We determine the share of Pt replaced by Ni for which the lattice parameter a of PdPtSi (Amm2) comes to 3.4985 Å, within 0.0200 Å, by a sequence of calculations with PBEsol in VASP 6.6.1. At settings other than 0, 33.3, 66.7 and 100 %, no runs could be done.

A first run is made at 33.3 %. It gives 3.4581 Å.

This value is too low. Since a single run does not indicate in which direction to proceed, a second run is made at 0 %. It gives 3.5084 Å.

With this value the tolerance is met, and the search is complete.